# Crystals of four elements: search by effective electron mass

This search goes through 12 crystals of four elements until one reaches an effective electron mass of 0.339 mₑ within 0.020 mₑ. Calculations use rVV10 in Quantum ESPRESSO, one candidate at a time.

The minimum direct gap of each candidate is known from earlier calculations:

```
candidate    structure  minimum direct gap (eV)
Al4TeSeS2         P3m1                    1.025
PbAs2Te2O2        R-3m                    0.506
GeBi2Sb2S7        P3m1                    0.489
InB2PN2             Cm                    1.572
Sn4TeSeS2           Pm                    0.728
CdPbPF          P4/nmm                    0.983
PH13C16O2          P-1                    1.160
BaCaTi2O6       P4/mmm                    2.033
MgZn2Sn3O6        P3m1                    0.924
CaCdC2O6           R-3                    4.043
Sc2Ge2Se2S3       P3m1                    0.990
WMoTe2Se2        P-6m2                    0.628
```

Among crystals of four elements, a larger minimum direct gap has mostly gone with a larger effective electron mass in earlier results. The search uses this to pick candidates.

Starting with InB2PN2, we obtain an effective electron mass of 0.381 mₑ. That is too high, so a crystal with a smaller minimum direct gap comes next: PH13C16O2, with a minimum direct gap of 1.160 eV. It gives 1.888 mₑ. Contrary to the rule of thumb, PH13C16O2 moved the result away from the target. The minimum direct gap alone does not decide. Since the value is too high, we choose GeBi2Sb2S7, whose minimum direct gap is smaller at 0.489 eV. The result is 0.229 mₑ. A straight line through the last two results puts the target at a minimum direct gap of about 0.533 eV. Of the remaining candidates, PbAs2Te2O2 comes nearest (0.506 eV) and gives 0.071 mₑ. The result for PbAs2Te2O2 moved away from the target, against the rule of thumb, so the minimum direct gap is not all that counts. Since the value is too low, we choose Al4TeSeS2, whose minimum direct gap is larger at 1.025 eV. The result is 0.637 mₑ. A linear estimate from the last two results points to a minimum direct gap near 0.752 eV. The closest remaining candidate is Sn4TeSeS2, at 0.728 eV, with a result of 0.348 mₑ. This is the crystal the search was looking for.